The mean nearest-neighbour distance of W4Se3S5 (Cm) as a function of biaxial strain in the (100) plane, with a search for a target value

At which biaxial strain in the (100) plane does the mean nearest-neighbour distance of W4Se3S5 (Cm) reach 2.446 Å, within 0.001 Å? I answer this with PBE+D3(BJ) calculations in VASP. I can give results for 0, +1, +2 and +3 % only, since these are the settings at which runs are possible.

The first run, at 0 %, gives 2.439 Å. The value so far is too low. Since stretching a crystal usually moves its atoms apart, I moved to +1 %, which gave 2.446 Å. It meets the target of 2.446 Å within the tolerance, so I made no further runs.